The task is to find, among 14 crystals that contain silicon, a crystal whose minimum direct gap is 3.235 eV, allowing a deviation of 0.200 eV. We calculate the candidates one after another with PBE in Quantum ESPRESSO 7.5.

Before we begin, it is helpful to see the mean nearest-neighbour distance of each candidate. The values in the table come from earlier calculations.

```
candidate             mean nearest-neighbour distance (Å)
HfSi3C4 (P3m1)                                      1.929
Ga2SiO5 (Pnma)                                      1.721
SiSbAsO7 (P6_3)                                     1.768
Hf2SiGeO8 (I-4)                                     1.793
Ca2Si (antifluorite)                                3.102
Si2N2O (Cmc2_1)                                     1.677
Zr2HfSiO8 (Cmm2)                                    1.937
Si5SnC6 (P31m)                                      1.915
TiSiO4 (F-43m)                                      1.662
SiGeO4 (C222_1)                                     1.656
SiO2 (P6_422)                                       1.623
HfSiO4 (I4_1/amd)                                   1.722
SiAs2O5 (Cmc2_1)                                    1.744
YNbSi2O8 (I-4m2)                                    1.730
```

Within crystals that contain silicon, earlier results show that the minimum direct gap is mostly smaller when the mean nearest-neighbour distance is larger. This observation guides the choice that follows.

We begin with SiSbAsO7. Its minimum direct gap comes out as 2.164 eV. The result lies below the target. We therefore turn to SiO2, which has a smaller mean nearest-neighbour distance of 1.623 Å, and obtain 5.757 eV. The last two results define a straight line, which reaches the target at a mean nearest-neighbour distance of approximately 1.725 Å. The remaining candidate nearest to this is HfSiO4, with 1.722 Å, and it gives 5.741 eV. The result lies above the target. We therefore turn to SiAs2O5, which has a larger mean nearest-neighbour distance of 1.744 Å, and obtain 3.121 eV. This crystal meets the target within the tolerance, which concludes the search.